There are 11 crystals that contain magnesium to choose from. The target is a refractive index at 589 nm with excitons of 3.465, with a tolerance of 0.030. The candidates are calculated one after another with HSE06+BSE in VASP. These calculations start from structures that had already been relaxed with r2SCAN.

The mean atomic mass does not need to be calculated. The table lists it for every candidate.

```
candidate	structure	mean atomic mass (u)
MgTe	NiAs type	76.0
MgZnO2	Pmmn	30.4
MgTi2PbO6	Pmm2	42.3
Mg2Al3GaO8	R-3m	23.4
BaMgC4	Cmmm	34.9
MgCN2	P6_3/mmc	16.1
Mg2SeS	P-4m2	39.9
Mg6SeS5	P-62m	32.1
CaMgSn2O6	R3	39.8
La2MgSiO6	R-3	42.6
MgZn3O4	Pmmm	35.6
```

The choice of candidate follows earlier results. For crystals that contain magnesium, the mean atomic mass and the refractive index at 589 nm with excitons mostly rise together.

1. For the first run, I chose MgTi2PbO6. Its calculated refractive index at 589 nm with excitons is 2.291.
2. The result falls short of the target. The next crystal needs a higher mean atomic mass. MgTe fits this with 76.0 u. Its result is 3.457.

The target is met by MgTe, with 3.457. It took two runs to get there.